The goal is the pressure that brings the minimum direct gap of AlB4N5 (Cm) to 4.09 eV, with a tolerance of 0.02 eV. The runs use HSE06@PBE in GPAW. A relaxation with rev-vdW-DF2 precedes these calculations and supplies the crystal structures. The available runs cover 0, 4, 8 and 12 GPa and no other settings.

The search begins at 0 GPa, with a result of 4.31 eV. An extreme setting gives the first value, and that value is too high. The search therefore continues on the one remaining side with 4 GPa, which returns 4.08 eV. This lies within the tolerance of the target, so the search ends here. Interpolating between the runs puts exactly 4.09 eV at about 3.83 GPa.